Finding a crystal with a given density among crystals of space group R3m

Take 12 crystals of space group R3m. We look for a density of 4.5 g/cm³, with a tolerance of 0.1 g/cm³. We calculate one crystal after another with PBEsol in the unnamed code.

We do know the mean atomic mass of every candidate. The table lists it:

```
candidate  mean atomic mass (u)
ZnBrF                     54.76
AlZnInO4                  38.74
GeTe                     100.11
GeSbTe3                  115.44
Al                        26.98
CrAgSe2                   79.45
CsMgBiO3                  69.03
InGaZnO4                  44.85
Ga8Sb5P3                  78.72
Al3Ga5Sb8                 87.73
GeSb2Te4                 118.08
AlCo                      42.96
```

For crystals of space group R3m, a higher mean atomic mass mostly goes with a higher density. That is what earlier results show. So it guides which candidate we pick.

The search begins with InGaZnO4. Its density is 6.4 g/cm³. Too high. We move to Al, whose mean atomic mass is lower at 26.98 u. That gives 2.8 g/cm³. Draw a straight line through the last two results. It puts the target at a mean atomic mass of about 35.42 u. Of the crystals left, AlZnInO4 comes nearest, at 38.74 u. It gives 5.7 g/cm³. Start with the rule that guided the search. Combined with our results, it says the mean atomic mass should lie between 26.98 u and 38.74 u. Then compare that with the candidates still untried. There is no overlap. The nearest we came was 5.7 g/cm³, for AlZnInO4. So we stop here without finding the crystal we wanted.